The problem is to find which of 8 crystals that contain arsenic has a density of 7.726 g/cm³, within 0.100 g/cm³. The density is calculated with PBEsol in CP2K 2026.2, for one candidate at a time. The mean atomic mass of each candidate is already known and is listed below.

| candidate | structure | mean atomic mass (u) |
|---|---|---|
| AlGa4As2P3 | R3m | 54.86 |
| NbAs | rock salt | 83.91 |
| AlGa2InAs4 | Amm2 | 72.62 |
| NbAs2 | C2/m | 80.92 |
| Y2TaAs3O | Immm | 85.65 |
| B4SbAs3 | P-43m | 48.72 |
| ZrHf2AsC | R3m | 107.03 |
| Al8In2As5P5 | Cm | 48.75 |

Since earlier results for crystals that contain arsenic show that a higher mean atomic mass mostly accompanies a higher density, we let the mean atomic mass guide the choice.

We begin with ZrHf2AsC, for which the calculation gives 10.171 g/cm³. As the result is too high, we proceed to NbAs, whose mean atomic mass of 83.91 u is lower. The calculation gives 7.704 g/cm³. This crystal is therefore the one sought, and the search ends here.